# A search among crystals of space group R3 for a given volume per atom

Which of 14 crystals of space group R3 has a volume per atom of 10.6 Å³, within 0.4 Å³? To find out, we calculate the volume per atom for one candidate after another with LDA in SIESTA 5.4.2. We already have the mean atomic mass for all candidates, and it is listed here.

```
candidate   mean atomic mass (u)
YGa2InO6                    43.9
ZnCdSn2O6                   51.1
ScGa2InO6                   39.5
Y3ScO6                      40.8
Al3Ga3WO12                  35.0
Mg2SiGeO6                   24.5
ScAl2GaO6                   26.5
TiRuBi2O6                   66.3
LiTaNbAgO6                  48.5
KLiTa2O6                    50.4
InBSb2                      92.3
Li7TaO6                     23.3
Li7TaS6                     30.1
Li7TaSe6                    50.2
```

Earlier results for crystals of space group R3 show that those with a higher mean atomic mass mostly have a larger volume per atom, and this guides which candidate to try next. The first candidate is InBSb2, and its volume per atom comes out as 24.1 Å³. Because the result is too high, we choose Al3Ga3WO12 next, whose mean atomic mass of 35.0 u is lower. Its value is 9.4 Å³. From a straight line through the previous two points, the target should correspond to a mean atomic mass near 39.7 u. ScGa2InO6, with 39.5 u, is the closest candidate left and comes out at 10.6 Å³. That matches the target of 10.6 Å³ closely enough, and this crystal is the one the search was after.